Selection of a crystal by transverse speed of sound from crystals of two elements

Which of 11 crystals of two elements has a transverse speed of sound of 3.33 km/s, within 0.08 km/s, is determined with MACE-MPA-0 in MACE, the transverse speed of sound being calculated for one candidate at a time.

For each candidate, the mean nearest-neighbour distance from earlier calculations is shown in the table.

| candidate | mean nearest-neighbour distance (Å) |
|---|---|
| Fe3Co (Fm-3m) | 2.482 |
| AgMo (R-3m) | 2.773 |
| CoPt (P4/mmm) | 2.665 |
| LaGe3 (Cu3Au type) | 3.148 |
| Rh2P (antifluorite) | 2.391 |
| MnW3 (Pm-3n) | 2.529 |
| Ta3Nb (Fm-3m) | 2.873 |
| Mg7Ta (Fm-3m) | 3.099 |
| PtSe2 (Pa-3) | 2.569 |
| TiMo2 (cubic Laves) | 2.756 |
| TaB2 (I4_1/amd) | 1.997 |

Among crystals of two elements, a lower transverse speed of sound is mostly seen where the mean nearest-neighbour distance is larger, according to earlier results. This guides the selection.

LaGe3 is calculated first and yields 2.25 km/s.

Too low a value is obtained, so the search moves to a smaller mean nearest-neighbour distance. For AgMo, with 2.773 Å, the result is 1.56 km/s.

Contrary to the rule of thumb, AgMo gives a value further from the target, which shows that the mean nearest-neighbour distance is not the only factor. The search goes on. As the value is too low, TaB2 is calculated next, its mean nearest-neighbour distance being smaller at 1.997 Å. The result is 4.55 km/s.

With a straight line through the last two results, the target is placed at a mean nearest-neighbour distance of about 2.314 Å. Of the candidates left, Rh2P is nearest, at 2.391 Å, and the result is 3.29 km/s.

This crystal matches the target of 3.33 km/s, and the search is stopped.